## Finding the biaxial strain in the (0001) plane that gives Hg4Te3Se (R3m) a chosen mean nearest-neighbour distance

We want to find the biaxial strain in the (0001) plane at which Hg4Te3Se (R3m) has a mean nearest-neighbour distance of 2.748 Å, to within 0.002 Å. The calculations are done with PBEsol in Quantum ESPRESSO. The runs can only be carried out at the following settings: -4.5, -3, -1.5 and 0 %.

The starting point is 0 %, with a result of 2.762 Å. Known from physics: stretching a crystal usually moves its atoms apart. With the current value too high, the search moves to -3 % and obtains 2.733 Å. Drawing a straight line through the last two results, we expect the target near -1.4 %. The closest setting we can use is -1.5 %. It gives 2.747 Å. Since this value is within the tolerance, we stop here, after three runs.

Below, the runs described in this section are listed in the order in which they were done.

| strain (%) | mean nearest-neighbour distance (Å) |
|---|---|
| 0 | 2.762 |
| -3 | 2.733 |
| -1.5 | 2.747 |